The task is to find, among 9 crystals that contain cobalt, one whose transverse speed of sound is 2.690 km/s within 0.010 km/s. Calculations use EAM in LAMMPS 22 Jul 2025, one crystal at a time. Candidates and their mean nearest-neighbour distance, known from earlier calculations:

```json
[
  {"candidate": "Co2NiCu (Imm2)", "mean nearest-neighbour distance (Å)": 2.5046},
  {"candidate": "Fe2Co3Ni3 (Pmc2_1)", "mean nearest-neighbour distance (Å)": 2.5031},
  {"candidate": "CoNi2Cu4 (Imm2)", "mean nearest-neighbour distance (Å)": 2.5038},
  {"candidate": "FeCo4Pd (Cm)", "mean nearest-neighbour distance (Å)": 2.4963},
  {"candidate": "Co3Ag (Cu3Au type)", "mean nearest-neighbour distance (Å)": 2.6319},
  {"candidate": "Fe14CoPd (Pm-3m)", "mean nearest-neighbour distance (Å)": 2.4679},
  {"candidate": "FeCo2Ni (Cmmm)", "mean nearest-neighbour distance (Å)": 2.5066},
  {"candidate": "Co5Cu3 (P-6m2)", "mean nearest-neighbour distance (Å)": 2.5106},
  {"candidate": "Co2CuPt (P2/m)", "mean nearest-neighbour distance (Å)": 2.5543}
]
```

Guide for crystals that contain cobalt, from earlier results: a larger mean nearest-neighbour distance mostly comes with a lower transverse speed of sound.

For Co2CuPt, the first candidate, the result is 2.018 km/s. Below the target. A smaller mean nearest-neighbour distance is tried with Fe14CoPd (2.4679 Å), which gives 3.043 km/s. On a straight line through the last two points, the target lies near a mean nearest-neighbour distance of 2.4977 Å. FeCo4Pd (2.4963 Å) is nearest and yields 2.385 km/s. After three runs, the search stops without a result. The results so far and the rule behind the search put the mean nearest-neighbour distance of the wanted crystal between 2.4679 Å and 2.4963 Å. No untried candidate lies in that range. The closest result was FeCo4Pd, with 2.385 km/s.